Let's find which biaxial strain in the (110) plane brings the mean nearest-neighbour distance of ZnGeAs2 (I-42d) to 2.424 Å, within 0.001 Å. The calculations use PBEsol in VASP. Runs exist for -1.5, -1, -0.5 and 0 %. Those are the only settings we can pick from.

The first run, at -0.5 %, gives 2.432 Å. The value so far is too high. We know that stretching a crystal usually moves its atoms apart, so the next setting should lie on the side that corrects this. That points to -1.5 %, which gives 2.416 Å. A linear estimate from the last two points puts the target near -1.00 %. So we go to -1 %, the closest available setting, and get 2.424 Å. This result is within the tolerance, which ends the search.